The aim is to identify which of 11 films that contain oxygen has an electron affinity of 4.801 eV, within 0.100 eV. The electron affinity is calculated for one candidate at a time with PBE in SIESTA. Prior to these calculations, the structures had been relaxed using PBEsol.

The band gap of each candidate is known from earlier calculations and is listed below.

| candidate | crystal structure | film | band gap (eV) |
|---|---|---|---|
| SiCO4(110) | C222_1 | 4.4 Å | 6.3 |
| SrHfO3(100) | I4/mcm | 5.7 Å | 4.0 |
| MgScGaO4(11-20) | R3m | 8.2 Å | 3.1 |
| SiGeO4(110) | I4_1md | 4.3 Å | 3.1 |
| ZnSnO3(001) | C2/m | 15.1 Å | 1.8 |
| MgTa2O6(001) | P4_2/mnm | 9.2 Å | 2.6 |
| GaInO3(100) | C2/m | 12.7 Å | 1.8 |
| Ag2GeO3(100) | Pmmn | 6.1 Å | 0.2 |
| Al2SiGeO7(010) | Cm | 11.8 Å | 2.8 |
| Mg2ZnSnO4(110) | I4mm | 4.3 Å | 2.1 |
| LiTaO3(11-20) | R3c | 7.7 Å | 3.0 |

The choice of candidates is guided by earlier results for films that contain oxygen, in which a larger band gap mostly goes with a smaller electron affinity. The search begins with SiCO4(110), giving 2.174 eV. To bring the value up, the next pick had a smaller band gap. It was MgScGaO4(11-20), whose band gap was 3.1 eV, and the result was 2.386 eV. As the last result is too low, Ag2GeO3(100), with a smaller band gap (0.2 eV), was calculated next and gave 5.104 eV. As the last result is too high, GaInO3(100), with a larger band gap (1.8 eV), was calculated next and gave 4.796 eV. This is within the tolerance of the target, so this crystal is the one sought, and the search was ended after four runs.